### A wanted density for ZnO (wurtzite): finding the right pressure

Here it is shown how the pressure can be found at which the density of ZnO (wurtzite) equals 5.820 g/cm³ to within 0.020 g/cm³. Each run is a calculation with r2SCAN in VASP 6.6.1. For this question, the settings at which runs can be carried out are 0, 4, 8 and 12 GPa, and no others.

To begin with, a calculation is made at 8 GPa. It gives 5.963 g/cm³.

So far the result is too high. It is known that pressure raises the density. Accordingly, 4 GPa is tried next, and 5.829 g/cm³ is obtained. The required accuracy has been reached, and the search is finished with two runs.